Choosing among crystals of space group I4/mmm by transverse speed of sound

Which crystal has a transverse speed of sound of 3.03 km/s, within 0.06 km/s? There are 9 crystals of space group I4/mmm to choose from. We calculate the transverse speed of sound for one at a time, with PET-MAD-S 1.6 in UPET. The table lists the mean nearest-neighbour distance for each candidate. These values come from earlier calculations.

| candidate | mean nearest-neighbour distance (Å) |
|---|---|
| ZrHf2Ti2N5 | 2.1876 |
| YSc2InAs4 | 2.8187 |
| Nb2VCN2 | 2.1006 |
| K2Na3I5 | 3.2173 |
| YSc2InP4 | 2.7349 |
| YSc2InN4 | 2.3009 |
| YNi2Si2 | 2.4363 |
| Hf3C2N | 2.2891 |
| Ti2MoCN2 | 2.1218 |

To choose, we look at earlier results for crystals of space group I4/mmm. There, a lower transverse speed of sound mostly goes with a larger mean nearest-neighbour distance.

First we calculate Ti2MoCN2. This gives 4.25 km/s. The result lies above the target. So we turn to YSc2InP4, which has a larger mean nearest-neighbour distance of 2.7349 Å. Its value is 3.39 km/s. The value exceeds the target. Next is YSc2InAs4, with a larger mean nearest-neighbour distance, namely 2.8187 Å. The calculation gives 2.70 km/s. After three runs, the search ends without a match for 3.03 km/s. The mean nearest-neighbour distance we need lies between 2.7349 Å and 2.8187 Å. This follows from the results and the rule that guided the search. No untried candidate lies in that window. The closest value we found was 2.70 km/s, for YSc2InAs4.